The search for a given formation energy among crystals that contain hafnium

Which of 9 crystals that contain hafnium has a formation energy of -0.678 eV/atom, within a tolerance of 0.100 eV/atom? To answer this, the formation energy of individual candidates is calculated in turn with MACE-MPA-0 in MACE. The table below gives the mean atomic mass of the candidates, known before the search begins.

<table>
<tr><th>candidate</th><th>structure</th><th>mean atomic mass (u)</th></tr>
<tr><td>HfWN2</td><td>P-3m1</td><td>97.6</td></tr>
<tr><td>SrHfSnPbO6</td><td>P4/mmm</td><td>68.8</td></tr>
<tr><td>HfTiS4</td><td>Pc</td><td>59.1</td></tr>
<tr><td>HfTaNb2C3</td><td>R3m</td><td>83.0</td></tr>
<tr><td>BaHfSe2</td><td>R3m</td><td>118.4</td></tr>
<tr><td>Ba2Ca2HfTi3O12</td><td>P-4</td><td>43.4</td></tr>
<tr><td>Hf6NbVN8</td><td>P2/m</td><td>82.9</td></tr>
<tr><td>Zr3HfO8</td><td>P-42m</td><td>48.3</td></tr>
<tr><td>HfTa5N6</td><td>P-6m2</td><td>97.3</td></tr>
</table>

The choice of candidates draws on earlier results for crystals that contain hafnium, which indicate that a higher mean atomic mass mostly goes together with a higher formation energy. Starting with Zr3HfO8, the calculated formation energy is -3.537 eV/atom. This value is too low, so a crystal with a higher mean atomic mass is considered next: HfWN2, whose mean atomic mass is 97.6 u. It gives -0.716 eV/atom. The deviation from the target lies within the tolerance. This crystal is accordingly the one sought, found after two runs.